Which of these 12 crystals that contain molybdenum has a formation energy of 0.40 eV/atom, within 0.04 eV/atom? We find out by calculating one candidate after another with PET-OMAD-S in UPET 0.3.1. For every candidate, the mean nearest-neighbour distance is available from earlier calculations. They are listed below.

```
candidate	structure	mean nearest-neighbour distance (Å)
ZrHf2MoN4	P3m1	2.2353
Nb3AlPtMo3	R3	2.5539
AgMo	P4/nmm	2.6635
Ti3MoSi2Ge2	Pmm2	2.6256
ZrMo2N3	P6_322	2.1958
ZrMo2	cubic Laves	2.8154
W2MoN3	P3m1	1.9773
Ti2Mo2CN	Imm2	2.0342
GaMo2C	P6_3/mmc	2.2604
Ti3Mo3C5	Cm	2.0579
Rh3Mo	P6_3/mmc	2.6675
W2Mo	CdI2 type	2.7234
```

Earlier results on crystals that contain molybdenum link the two properties. Where the mean nearest-neighbour distance is larger, the formation energy is mostly higher as well, and this guides which candidate to try.

Starting with GaMo2C, we get a formation energy of -0.19 eV/atom. Too low. So next a crystal with a larger mean nearest-neighbour distance: AgMo, whose mean nearest-neighbour distance is 2.6635 Å. It gives 0.39 eV/atom. That matches the target of 0.40 eV/atom, so this crystal is the one, found after two runs.